# Picking a crystal by shear modulus from crystals of space group P-3m1 that contain silicon

I look among 13 crystals of space group P-3m1 that contain silicon for one with a shear modulus of 39 GPa, to within 3 GPa. Each candidate is calculated in turn with PET-OMat-S in UPET 0.3.1. The formation energy of every candidate is known from earlier calculations. I list them here.

```
candidate   formation energy (eV/atom)
YNbBe2Si2                       -0.568
Ni3RuSi2                        -0.469
CoPtRuSi6                       -0.399
Mn2CoNiSi2                      -0.443
Zr5TaSi2C4                      -0.826
Ta4V6SiPb                       -0.081
NbAlSiC                         -0.003
Ti5TaSi2C4                      -0.847
Ba2EuSi6                        -0.391
CoNi7Si4                        -0.486
VCo2Si6                         -0.316
Ni2RuSi6                        -0.347
Hf5TaSi2C4                      -0.858
```

Earlier results for crystals of space group P-3m1 that contain silicon show that those with a higher formation energy mostly have a lower shear modulus. I use this to choose the next candidate.

I begin with Ni2RuSi6 and get 31 GPa. That is below the target. I move to a lower formation energy and take CoPtRuSi6 (-0.399 eV/atom), which gives 38 GPa. It matches 39 GPa within the tolerance, so this is the crystal I wanted.